## Selecting from crystals that contain sulfur by their formation energies

This section searches 13 crystals that contain sulfur for a crystal with a formation energy of −1.0097 eV/atom, to within 0.0500 eV/atom. Each candidate in turn is calculated in CP2K with LDA. As a starting point, the volume per atom of each candidate is taken from earlier calculations and shown in the table.

```
candidate,structure,volume per atom (Å³)
GeBi2Te3S,R3m,28.73
AlGaS3,R3c,17.15
Y2S3,P-3m1,21.82
In8Se7S,P3m1,27.81
TiSn3TeSe3S4,R3m,23.95
Mo4Te2SeS5,Cm,19.44
Al4Se3S3,P2/m,19.54
Ga4TeSe2S,R3m,24.16
Pb2SeS,R-3m,25.76
VGeS4,I4_1md,18.05
Zn8SeS7,Fmm2,18.03
Bi4Te4SeS,P2/m,30.70
MgS,NiAs type,17.35
```

Within crystals that contain sulfur, earlier results show the formation energy mostly rising as the volume per atom does, so that a larger volume per atom points to a higher formation energy. This guides the selection.

The first candidate is Zn8SeS7, whose formation energy comes out at −0.5291 eV/atom. This is too high, so a crystal with a smaller volume per atom comes next: AlGaS3, with 17.15 Å³. It gives −0.9787 eV/atom. The crystal sought is therefore this one, found within the tolerance of the target after two runs.